Calculations with PBE (CP2K 2026.2) are used to find the biaxial strain in the (0001) plane that brings the minimum direct gap of Ge3N4 (P6_3/m) to 2.030 eV, within 0.040 eV. Calculations are available only at the following settings: -1.2, 0, +1.2 and +2.4 %.

The first setting, 0 %, yields 1.766 eV. The result is below the target. A single run does not indicate the direction, so +1.2 % is tested next, giving 1.469 eV. The linear estimate is -1.1 %. The nearest setting, -1.2 %, is calculated next and gives 2.027 eV. This agrees with the target within the tolerance. The search ends after three runs.